# Setting the mean nearest-neighbour distance of Al2Ga3Sb5 (R3m) by variation of strain along [11-20] under uniaxial stress

Using PBE in VASP, runs on Al2Ga3Sb5 (R3m) are made at several values of strain along [11-20] under uniaxial stress until the mean nearest-neighbour distance comes to 2.6939 Å, within 0.0003 Å. Calculations could be carried out only at the following settings: -1.5, 0, +1.5 and +3 %.

The initial run at 0 % returned 2.6925 Å.

It is known that stretching a crystal usually moves its atoms apart. As the present value is too low, the search moved to +3 %, which gave 2.6946 Å.

A straight line through the last two runs reaches the target at about +2.0 %. The nearest available setting, +1.5 %, gave 2.6938 Å.

The result agrees with the target of 2.6939 Å within the tolerance, so no further runs are needed. The search took three runs.

For reference, all runs are collected in the following table in chronological order.

```
strain (%)  mean nearest-neighbour distance (Å)
0                                        2.6925
3                                        2.6946
1.5                                      2.6938
```